# Search among crystals of three elements for a given mean nearest-neighbour distance

Of 12 crystals of three elements, the one whose mean nearest-neighbour distance equals 2.0574 Å to within 0.0300 Å is to be identified. Calculations are done singly, with PBEsol using the unnamed code. The mean atomic mass is already known for every candidate and is listed below.

| candidate | structure | mean atomic mass (u) |
|---|---|---|
| Al5InSb6 | P31m | 82 |
| TiSiO4 | P2 | 23 |
| Sc2GeSe | R-3m | 60 |
| FeCoPt2 | P4/mmm | 126 |
| FeCoB2 | I-4m2 | 34 |
| TaVW2 | P4/mmm | 150 |
| EuGa3Pt | I4mm | 111 |
| ScTaO4 | P2/c | 48 |
| ZnAg2O4 | I4_1/a | 49 |
| GaAl3As4 | Amm2 | 56 |
| LaCdPd | P-62m | 119 |
| Cd3CoO4 | Pm | 58 |

Among crystals of three elements, a higher mean atomic mass has in earlier results mostly gone with a larger mean nearest-neighbour distance, and the selection is made accordingly. First, TaVW2 was calculated, giving 2.7158 Å. The value lies above the target. The next calculation was for Al5InSb6, which has a lower mean atomic mass (82 u), and the result was 2.6744 Å. The result exceeds the target. The next candidate is therefore TiSiO4, whose mean atomic mass is lower at 23 u. Its result was 1.6744 Å. A linear estimate from the last two results placed the target at a mean atomic mass of about 46 u. The nearest candidate left was ScTaO4 (48 u), which gave 1.9511 Å. The straight line through the two latest results met the target at a mean atomic mass of about 58 u, and Cd3CoO4, at 58 u, was the nearest candidate left. It gave 2.0410 Å. This identifies the crystal in question, and no further candidates were examined.